Here there are 15 sheets that contain tellurium, and the goal is the one whose electron affinity comes to 4.043 eV, within 0.030 eV. Each candidate is calculated separately with HSE06, using VASP. Before any of this, the structures had been relaxed with a different method, r2SCAN+D3(BJ). Earlier calculations provide the band gap for all of the candidates, collected in this table:

```
candidate,form,band gap (eV)
Sb6Te7Se2,2 layers,0.753
ThTe3,single layer,1.475
ThTe2I2,2 layers,1.848
MoTeSe,2 layers,1.575
CrGeTe3,single layer,1.000
InTe,"parallel, Te over Te",1.861
Bi2Te3,3 layers,0.932
Sb2TeSe2,"turned 180°, Se over Se",1.065
Sb2Te3,single layer,1.068
Bi4Sb2Te9,single layer,1.144
CrSiTe3,2 layers,0.925
WMoTeSe3,2 layers,1.443
BiSbTe2Se,2 layers,0.826
Bi2Te2S,single layer,1.457
MnBi2Te4,2 layers,1.225
```

Earlier results for sheets that contain tellurium show that a larger band gap mostly goes with a smaller electron affinity, and we use that to pick the next candidate. The first candidate is Bi2Te2S, with an electron affinity of 4.386 eV. The value lies above the target. A crystal with a larger band gap should help, so ThTe2I2 (1.848 eV) is next, giving 4.054 eV. That matches the target of 4.043 eV, so this is the crystal the search was after.